We search 11 crystals that contain ruthenium for a density of states near the Fermi level of 1.03 states/eV per atom, with a tolerance of 0.04 states/eV per atom. Candidates are calculated one by one using optB88-vdW in CP2K. The crystal structures were relaxed with r2SCAN before these calculations.

The mean atomic mass of every candidate is already known and is listed below.

```
candidate,structure,mean atomic mass (u)
RhRu,P-3m1,101.99
RuMo,WC type,98.51
Ti2AlRu3,P4/mmm,70.99
NbAlRu2,Heusler,80.51
V7Ru,I4/mmm,57.21
PtRu,Pmn2_1,148.07
Pt3Ru5,P-6m2,136.32
RuB2,Pmmn,40.90
Ru3SiGe4,P3m1,77.73
Al3Cu3Ru4,Cm,67.59
Sc3AuRu2,P4/mmm,89.00
```

Earlier results for crystals that contain ruthenium show that those with a higher mean atomic mass mostly have a higher density of states near the Fermi level. This guides the choice of the next candidate.

Starting with Ru3SiGe4, we get 0.73 states/eV per atom. The value is too low. RhRu, with a higher mean atomic mass of 101.99 u, comes next and gives 1.18 states/eV per atom. The last two results, joined by a straight line, point to a mean atomic mass near 93.90 u. Running RuMo (WC type), whose mean atomic mass of 98.51 u is the nearest among those left, gives 0.91 states/eV per atom. This search ends after three runs with no match for the target of 1.03 states/eV per atom. By the search rule, the mean atomic mass of the wanted crystal should lie between 98.51 u and 101.99 u. No candidate left on the list has a mean atomic mass there. The best result so far was that of RuMo (WC type), at 0.91 states/eV per atom.